### A search over share of Be replaced by Mn for a chosen Debye temperature of BeSe (zinc blende)

This search concerned the share of Be replaced by Mn needed for BeSe (zinc blende) to reach a Debye temperature of 332.3 K, within 10.0 K. The Debye temperature was calculated with r2SCAN, using VASP. Runs could be performed only at 0, 25, 50, 75 and 100 %.

The first value obtained, at 100 %, was 207.5 K. Since the first run was at the limit of the range and gave too low a value, every remaining candidate lay on one side of it. The following run used 75 % and returned 269.3 K. Drawing a straight line through the last two results placed the target near 50 %. The closest setting available was 50 %, and it gave 304.1 K. A straight line through the last two runs reached the target at about 30 %. The nearest available setting was 25 %, which gave 368.1 K. For 25 % and 50 %, two neighbouring settings, the results enclosed the target of 332.3 K without either coming within the tolerance. I therefore recorded 50 % as the closest, with 304.1 K. Along a straight line between the two results, the target was reached at about 39 %.